For PbSe (rock salt), at which biaxial strain in the (111) plane does the in-plane stress come to 0.7 GPa within 0.1 GPa? This is settled by PBEsol calculations in VASP 6.6.1. For reference, the available settings are -1, -0.5, +0.5 and +1 %, and no others.

A first calculation at +0.5 % comes out at 0.4 GPa. Current result too low. Physically, more stretching needs more tensile stress. That points towards +1 %, which returns 0.7 GPa. That is near enough to 0.7 GPa. Search finished after two runs.